## Search over biaxial strain in the (010) plane for a set mean nearest-neighbour distance in Cu5AuSn2 (Amm2)

The aim is to find the biaxial strain in the (010) plane at which the mean nearest-neighbour distance of Cu5AuSn2 (Amm2) reaches 2.636 Å, to within 0.001 Å. Calculations with PBEsol in VASP 6.6.1 are used for this. No settings other than -0.5, 0, +0.5 and +1 % are available for calculation.

The first run, at -0.5 %, gives 2.626 Å. 0 % is chosen next because the value is too low and stretching a crystal usually moves its atoms apart. It gives 2.631 Å. A linear estimate from the last two runs puts the target near +0.50 %. The closest setting available, +0.5 %, gives 2.636 Å. The result is close enough to the target, and no further runs are needed.